We sought the pressure at which the change in volume per atom of AlAuTeSe (Pmm2) reaches -5.16 %, within 0.40 %, using vdW-DF-C09 calculations in SIESTA. Runs are available at 2, 4, 6 and 8 GPa and at no other settings.

At 8 GPa, the calculated value is -12.85 %. An undershoot at the very first run, which used the outermost setting, leaves a single direction open. Moving one step in that direction, to 6 GPa, gives -10.75 %.

From the last two runs, a linear estimate puts the target at approximately 0.7 GPa. At 2 GPa, the closest available setting, the value is -4.94 %. This lies within the tolerance, and the search ends here.